Screening crystals of space group C2 that contain nitrogen by bulk modulus

The task was to find, among 11 crystals of space group C2 that contain nitrogen, one whose bulk modulus was 187.2 GPa within 6.0 GPa. Candidates were calculated one at a time with PET-OMat-S+D3(BJ) in UPET 0.3.1. Values of volume per atom for all candidates were already available from earlier calculations:

| candidate | volume per atom (Å³) |
|---|---|
| Si3Sn3N8 | 12.18 |
| YScN2 | 12.84 |
| Sc3Ga2InN6 | 10.99 |
| Sc3GaIn2N6 | 11.47 |
| In5As3N2 | 22.44 |
| Si3Ge3N8 | 10.48 |
| TaNbN2 | 10.80 |
| Y2Sc3AlN6 | 11.91 |
| AlB5As3N3 | 16.33 |
| ScInN2 | 11.99 |
| YSc3Al2N6 | 10.97 |

In earlier results for crystals of space group C2 that contain nitrogen, the bulk modulus was mostly lower when the volume per atom was larger. The candidates were chosen with this in mind.

The first candidate was Y2Sc3AlN6, with a bulk modulus of 172.0 GPa. Since the result was too low, we chose Sc3Ga2InN6, with a smaller volume per atom of 10.99 Å³. It gave 203.8 GPa. Following a straight line through the last two points to a volume per atom of about 11.47 Å³, we chose Sc3GaIn2N6 (11.47 Å³). The result was 191.3 GPa. This was the crystal being looked for, and the search ended there.